Search among crystals that contain hafnium for a crystal with the wanted band gap

Aim: find among 16 crystals that contain hafnium one whose band gap is 2.50 eV, within 0.10 eV. Candidates are run one by one with LDA in GPAW. The geometries used here come from an earlier relaxation with PBE.

The mean atomic mass of every candidate is already known and is listed below.

```
candidate    structure  mean atomic mass (u)
HfTaNb4N6         P3m1                 67.93
MgHfTa2O8           P2                 57.72
Hf3Si3N8            Pm                 52.27
ZrHfS4          P4/mmm                 66.33
Ba2HfPbO6        Fm-3m                 75.63
HfFe6Ge6        P6/mmm                 73.03
HfWO4             P2/c                 71.05
Sr3HfTi2O9      P4/mmm                 45.41
HfNb2O6           C222                 51.14
Hf3SnO8           Pmm2                 65.18
Sr2ZrHfO6         Pmm2                 54.09
Hf2CoPt3Si4      P-4m2                111.35
KLaHf2O6          Amm2                 63.10
HfMoO5              Pm                 50.63
HfSiO4           P-3m1                 45.10
HfW               Cmmm                181.17
```

Previous results suggest that, for crystals that contain hafnium, the band gap is mostly smaller where the mean atomic mass is higher. Candidates are picked with this in mind.

The first candidate is MgHfTa2O8, and its band gap comes out as 3.62 eV.

Too high. Moving to a higher mean atomic mass, we try HfFe6Ge6 (73.03 u), which gives 0.00 eV.

On a straight line through the last two results, the target would lie at a mean atomic mass of roughly 62.46 u. Among the remaining candidates KLaHf2O6 comes closest, with 63.10 u. It gives 3.40 eV.

A straight line through the last two results puts the target at a mean atomic mass of about 65.73 u. Of those left, Hf3SnO8 (65.18 u) is nearest, and it gives 2.50 eV.

This is the crystal we were looking for, so the search stops here.